To establish the pressure that gives RhRu (C2) a volume per atom of 13.48 Å³ (tolerance 0.03 Å³), a series of r2SCAN calculations was performed with VASP 6.6.1. Runs are available at 0, 4, 8, 12 and 16 GPa and at no other settings.

The search started at 12 GPa, where the value obtained was 13.17 Å³.

It is known that pressure lowers the volume per atom. With the current value too low, the search moved to 8 GPa, where the result was 13.32 Å³.

A linear estimate based on the last two runs places the target near 3.7 GPa. We therefore calculated at 4 GPa, the closest available setting, and obtained 13.47 Å³.

The result is within the tolerance, and no further runs were needed. In total the search took three runs.